At which strain along [1-100] under uniaxial stress does the uniaxial stress of Ru4Si3Ge (R3) come to −7.531 GPa, within 0.700 GPa? We answer this with calculations using MACE-MPA-0 in MACE. Only the settings -2.4, -1.2, +1.2 and +2.4 % were available for the calculations.

Our first run is at +2.4 %, and it comes out at 5.985 GPa. The value so far is too high. Since more stretching needs more tensile stress, the next setting should lie on the side that corrects this, so we try +1.2 %, which gives 3.204 GPa. Drawing a straight line through the last two results, we expect the target at about −3.4 %. The nearest setting we can use is −2.4 %. It gives −7.295 GPa. The result is within the tolerance, so the search is complete after three runs in total.